The question addressed was which of 11 films with (100) faces that contain copper would have a surface energy of 2.5 J/m² with a tolerance of 0.1 J/m². Calculations with EAM in LAMMPS were performed on one candidate at a time.

Values of the mean nearest-neighbour distance for each candidate were available from earlier calculations and are listed in the following table.

```
candidate	crystal structure	film	mean nearest-neighbour distance (Å)
Al6Cu(100)	C2/m	11.2 Å	2.619
CoNiCu(100)	C2/m	18.3 Å	2.498
Cu5Au2(100)	C2/m	4.4 Å	2.476
Al5Cu(100)	Cmmm	5.9 Å	2.633
Co2Cu4Ag(100)	C2/m	5.3 Å	2.534
Ni2Cu5(100)	C2/m	4.1 Å	2.501
Cu3Pt(100)	P2/m	4.2 Å	2.389
Al3Cu4(100)	C2/m	4.2 Å	2.539
AlCu8(100)	I4/mmm	7.6 Å	2.531
Ni2Cu(100)	I4/mmm	6.2 Å	2.489
CoCu4(100)	C2/m	3.7 Å	2.467
```

Earlier work on films with (100) faces that contain copper had shown a general tendency for a larger mean nearest-neighbour distance to accompany a lower surface energy, and the search followed this tendency.

The first calculation, for Cu5Au2(100), yielded 1.7 J/m².

The value lay below the target, so the search moved to a smaller mean nearest-neighbour distance. For Cu3Pt(100), with 2.389 Å, the calculation gave 2.5 J/m².

The value agreed with the target of 2.5 J/m², so this crystal was taken as the one sought.